At which biaxial strain in the (010) plane does the density of ZrTiSi4 (F222) reach 4.42 g/cm³, to within 0.01 g/cm³? Calculations with PET-OMat-S in UPET can answer that. The calculations can only be run at a fixed set of settings: -1.6, -0.8, 0, +0.8 and +1.6 %.

At +1.6 %, the starting point, the result is 4.36 g/cm³.

The result so far is too low, and physics points the way: stretching a crystal usually lowers its density. Moving accordingly to +0.8 % gives 4.42 g/cm³. Close enough: the search is complete.